**Which of the crystals that contain lead has the band gap we need**

Goal: find, among 10 crystals that contain lead, a crystal whose band gap is 0.686 eV give or take 0.060 eV. Method: HSE06, code: unnamed code, one crystal per run.

The table below lists the formation energy of each candidate, taken from earlier calculations.

| candidate | structure | formation energy (eV/atom) |
|---|---|---|
| Ba4PbO5 | I4/m | -2.2186 |
| In3Ru2Pb | Fmmm | -0.0341 |
| Ti2Pb2O5 | P4/mmm | -2.0688 |
| CoPb2 | I4/mcm | 0.5176 |
| MgPb2SeS2 | P-3m1 | -0.8392 |
| SnPb3Se4 | C2/m | -0.5517 |
| BaSrPb2O6 | Imm2 | -1.6829 |
| Hg3PbSe4 | P-43m | -0.3060 |
| SrPbO2 | P-3m1 | -1.6933 |
| MgBePb2As4 | I-4 | -0.1478 |

Earlier results tell us that for crystals that contain lead, the band gap is mostly smaller when the formation energy is higher. That guides the choice here.

The first candidate is BaSrPb2O6. Its band gap comes out as 0.874 eV.

That is too high, so next we take a crystal with a higher formation energy: MgPb2SeS2, whose formation energy is -0.8392 eV/atom. It gives 0.808 eV.

To bring the value down we choose a higher formation energy: SnPb3Se4 has -0.5517 eV/atom and gives 0.460 eV.

This search ended without a match. Going by the results so far and the rule that guided the search, the crystal we want should have a formation energy between -0.8392 eV/atom and -0.5517 eV/atom, but none of the candidates we have not yet tried falls in that range. The closest we came was MgPb2SeS2, at 0.808 eV.